Aim: find the strain along [001] under uniaxial stress at which TiWSi2 (Pmc2_1) has a volume per atom of 14.11 Å³ (tolerance 0.01 Å³). Method: PBEsol, run in VASP. Calculations are limited to the settings -2, -1, 0, +1 and +2 %.

Run 1, at 0 %, gives 14.16 Å³. As the value is too high and stretching a crystal usually gives it more volume, the search moves to -1 %. This gives 14.11 Å³. Inside the tolerance, so search finished. Total: two runs.